# Locating a prescribed mean nearest-neighbour distance within crystals of space group Amm2

We seek, among 9 crystals of space group Amm2, a crystal whose mean nearest-neighbour distance is 1.947 Å, to within 0.030 Å. Candidates are calculated one after another with MACE-MPA-0 in MACE.

The mean atomic mass of every candidate is already known. The table lists it.

<table>
<tr><th>candidate</th><th>mean atomic mass (u)</th></tr>
<tr><td>Cu5PS4Cl2</td><td>45.65</td></tr>
<tr><td>Li8TiSnO8</td><td>19.45</td></tr>
<tr><td>ZrSiGe2O6</td><td>36.06</td></tr>
<tr><td>NaLuTi2O6</td><td>38.97</td></tr>
<tr><td>Sc3InSe2O4</td><td>47.16</td></tr>
<tr><td>Nb2Co5Ir</td><td>84.09</td></tr>
<tr><td>Sc5HfFeSb2</td><td>78.07</td></tr>
<tr><td>BaTiSe3</td><td>84.42</td></tr>
<tr><td>GeSn4C3</td><td>72.94</td></tr>
</table>

The choice is guided by a trend seen in earlier results for crystals of space group Amm2. In these, the mean nearest-neighbour distance is mostly larger where the mean atomic mass is higher.

1. Starting with Sc5HfFeSb2, we obtain 2.799 Å.
2. This is too high, so a crystal with a lower mean atomic mass comes next. It is Li8TiSnO8, with a mean atomic mass of 19.45 u, and it gives 1.934 Å.

With this result the target is met within the tolerance. This crystal is the answer, and the search took two runs.